The aim is the thickness of a film with (100) faces that brings the ionisation energy of AlGaO3 (C2/m) to 6.720 eV within 0.010 eV. The calculations use PBE in Quantum ESPRESSO 7.5. Calculations are available only at 5.2, 10.4, 15.7 and 20.9 Å.

The calculation at 10.4 Å, the starting point, gives 6.877 eV. The result lies above the target. To establish the direction, a second run at 20.9 Å is needed, and it gives 6.906 eV. The last step went the wrong way, so we try 5.2 Å on the other side. This gives 6.715 eV. The result meets the target of 6.720 eV within the tolerance, ending the search after three runs.